At which strain along [110] under uniaxial stress does the volume per atom of Ni (fcc) reach 10.695 Å³, within 0.005 Å³? We answer this with PET-OMat-S calculations in UPET 0.3.1. The accessible settings are restricted to -2.25, -1.5, -0.75 and 0 %.

Starting from 0 %, the calculation gives 10.764 Å³. The value obtained so far is too high. It is known that stretching a crystal usually gives it more volume, so the search moves to -0.75 % and obtains 10.731 Å³.

Drawing a straight line through the last two results points to about -1.57 %. The run at -1.5 %, closest to this, gives 10.696 Å³. The result is close enough to the target of 10.695 Å³, so no further runs are needed.

All runs described above are listed below in the order performed.

| strain (%) | volume per atom (Å³) |
|---|---|
| 0 | 10.764 |
| -0.75 | 10.731 |
| -1.5 | 10.696 |